We require the biaxial strain in the (001) plane that brings the volume per atom of AlP (zinc blende) to 19.9 Å³ (tolerance 0.1 Å³). Runs were made with UPET at the PET-MAD-S 1.6 level. The settings that can be calculated are -4.5, -3, -1.5 and 0 %. Values in between cannot be run.

We began at 0 %, which gives 20.5 Å³.

It is known that stretching a crystal usually gives it more volume. As the present value is too high, the next run uses −3 %, which returns 19.9 Å³. The value falls within tolerance, which concludes the search after two runs.